The aim is a mean nearest-neighbour distance of 2.6707 Å for ZrSe2 (CdI2 type), within 0.0003 Å, and the setting to vary is the strain along [1-100] under uniaxial stress. Each run is an LDA calculation in SIESTA. Runs are possible at -2, -1, 0, +1 and +2 %, and at no other settings.

Starting at 0 %, I find 2.6696 Å. The value so far is too low. Since stretching a crystal usually moves its atoms apart, I move to +2 %, which gives 2.6709 Å. This is close enough to the target of 2.6707 Å, and the search ends after two runs. Interpolating between the runs, I would expect exactly 2.6707 Å at about +1.69 %.